## A search among crystals that contain cadmium for a chosen formation energy

Here the question is which of 12 crystals that contain cadmium reaches a formation energy of -1.36 eV/atom, give or take 0.07 eV/atom. The formation energy is computed for one candidate at a time, with PBEsol+D3 in SIESTA.

The following table collects the volume per atom of the candidates, as obtained in earlier calculations.

| candidate | structure | volume per atom (Å³) |
|---|---|---|
| MgCd7O8 | R3m | 15.43 |
| Cd2HgSe2S | I-4m2 | 26.57 |
| CdCu2SnS4 | I-42m | 20.53 |
| Mg2ZnCdO4 | Pm | 12.74 |
| ZnCd3SeS3 | R3m | 23.20 |
| Cd2HgS3 | I-4m2 | 23.98 |
| Cd5HgSeS5 | P31m | 24.85 |
| CaCdF4 | Pmmn | 13.16 |
| Mg4CdSe4S | Imm2 | 25.54 |
| Cd2HgTe3 | Pm | 33.54 |
| K3CdH5 | I4/mcm | 17.53 |
| MgCdGe2P4 | I-4 | 21.93 |

Earlier results for crystals that contain cadmium show that those with a larger volume per atom mostly have a higher formation energy, and we use this to guide the choice.

1. The first candidate is MgCdGe2P4, and its formation energy comes out as -0.20 eV/atom.
2. The result lies above the target, so we pick CaCdF4, whose volume per atom of 13.16 Å³ is smaller. Its result is -3.21 eV/atom.
3. From a straight line through the two most recent results, the target corresponds to a volume per atom of about 18.55 Å³. The closest remaining crystal is K3CdH5 (17.53 Å³), with a result of -0.31 eV/atom.
4. We next take MgCd7O8, whose volume per atom of 15.43 Å³ is closest to the linear estimate of 15.95 Å³ from the last two results. It gives -1.35 eV/atom.

This crystal meets the target within the tolerance, and no further candidates need to be checked.